A target Young's modulus among crystals that contain silver

Among 12 crystals that contain silver, which one has a Young's modulus of 157.3 GPa? The tolerance is 4.0 GPa. Candidates are calculated one after another with MACE-MPA-0 in MACE 0.3.16.

The volume per atom of each candidate is known from earlier calculations. The values are listed below.

| candidate | structure | volume per atom (Å³) |
|---|---|---|
| In2Ni2CuAg | Amm2 | 17.95 |
| AlGa3Ag4O8 | P-3m1 | 12.28 |
| HfAg2PbO4 | P-3m1 | 16.23 |
| AgSnBi | R-3m | 30.16 |
| VBeAg2Se4 | I-4 | 23.63 |
| LiAl4Ag3O8 | C2 | 13.02 |
| NiCu2Ag | P-3m1 | 13.40 |
| InAgPb2 | P-6m2 | 29.47 |
| AlCuAgPt | Pmmm | 14.63 |
| CoCu2Ag | Pmmm | 13.30 |
| Li4AlAgAu2 | R-3m | 15.16 |
| MgAgP | Pnma | 17.74 |

Earlier results indicate a rule for crystals that contain silver. Those with a larger volume per atom mostly show a lower Young's modulus. The search relies on this rule. Candidate one is HfAg2PbO4. Its calculated Young's modulus is 47.9 GPa. The result falls short of the target. So we choose AlGa3Ag4O8, whose volume per atom is smaller at 12.28 Å³. Its result is 155.0 GPa. This matches the target of 157.3 GPa within the tolerance. It is the crystal that was sought.